Sought: a crystal among 12 crystals that contain molybdenum whose formation energy is -1.39 eV/atom, within 0.06 eV/atom. The formation energy is obtained with PBEsol in VASP 6.6.1, for one candidate at a time.

The candidates are listed below together with their known mean atomic mass.

| candidate | mean atomic mass (u) |
|---|---|
| Ta6Mo (C2/m) | 168.8 |
| TiMoGe (I4/mmm) | 72.1 |
| Au4Mo (C2/m) | 176.8 |
| Hf2Mo2CN3 (R-3m) | 75.4 |
| HfNbW2Mo2 (Imm2) | 138.5 |
| FeNi2Mo (Pmmm) | 67.3 |
| Ti2NbMoN4 (P2/m) | 42.6 |
| MoAs2 (I4/mmm) | 81.9 |
| Cr2MoO9 (P-3m1) | 28.7 |
| Ag2Pt2WMo3 (Pmm2) | 134.7 |
| NbWMo2 (Heusler) | 117.2 |
| ZrTa2MoC2 (P3m1) | 95.5 |

For crystals that contain molybdenum, earlier results indicate that the mean atomic mass and the formation energy mostly rise together. Candidates were therefore chosen on this basis. For the first candidate, Au4Mo, a value of 0.24 eV/atom is found. The last value lies above the target. Moving to a lower mean atomic mass, Ti2NbMoN4 (42.6 u) is calculated, and -1.39 eV/atom is obtained. The target of -1.39 eV/atom is matched within the tolerance by this crystal, and the search was closed after two runs.